We search 11 crystals of space group R3m for a transverse speed of sound of 5.50 km/s, within 0.10 km/s, running r2SCAN in VASP 6.6.1 for one candidate at a time.

For each candidate, the mean atomic mass is known in advance:

| candidate | mean atomic mass (u) |
|---|---|
| MgTe | 76.0 |
| AlN | 20.5 |
| GaHgSbTe | 129.9 |
| InBAsP | 57.9 |
| MgS | 28.2 |
| AlBP2 | 24.9 |
| Al2AsP | 40.0 |
| MgSe | 51.6 |
| AlGa3SbAs3 | 72.8 |
| InCdAsTe | 107.4 |
| GaInP2 | 61.6 |

For crystals of space group R3m, earlier results show that the transverse speed of sound is mostly lower where the mean atomic mass is higher. We let this guide the search.

1. First up is MgSe, which gives 2.33 km/s.
2. The result is below the target, which points to a crystal with a lower mean atomic mass. For AlN, with a mean atomic mass of 20.5 u, the value obtained is 6.40 km/s.
3. A linear estimate based on the last two results gives a mean atomic mass of about 27.4 u. The closest remaining candidate, MgS with 28.2 u, gives 3.20 km/s.
4. A straight line through the last two results puts the target at a mean atomic mass of about 22.7 u. Of the remaining candidates, AlBP2 comes closest, with 24.9 u, and gives 5.51 km/s.

The result is close enough to 5.50 km/s, so we have found the crystal we were after.